We want the thickness of a hydrogen-capped film with (111) faces at which the minimum direct gap of C (diamond) reaches 2.995 eV, within 0.009 eV, and we find it with LDA (VWN) calculations in FLEUR MaX-R8.1. Before these calculations, we relax the crystal structures with a different method, PBEsol. The runs are limited to 4.1, 6.2, 8.2 and 10.3 Å, and nothing in between.

At 4.1 Å, our first calculation gives 3.091 eV.

Starting at an end of the range, we get a value that is too high. That leaves one direction to search in. 6.2 Å comes next and gives 2.990 eV.

This one lands close enough to 2.995 eV, inside the tolerance, and the search ends.